The aim is the strain along [11-20] under uniaxial stress at which the band gap of ScAlO3 (R3c) comes to 4.50 eV, within 0.01 eV. The runs use PBEsol in SIESTA 5.4.2. The geometries used here were relaxed with PBE in an earlier step. No setting other than 0, +1.2, +2.4 and +3.6 % can be run.

Run one, at 0 %: 4.64 eV. An extreme setting was tried first and returned a value above the target. The search continues on the one side left, with +2.4 %, which gives 4.53 eV. By a linear estimate the target lies at about +3.1 %. The run at +3.6 %, the nearest setting, gives 4.48 eV. Between +2.4 % and +3.6 % the result crosses 4.50 eV, yet neither setting falls within tolerance. The nearer of the two is +3.6 %, giving 4.48 eV. Interpolating linearly between them gives about +3.1 % for the target.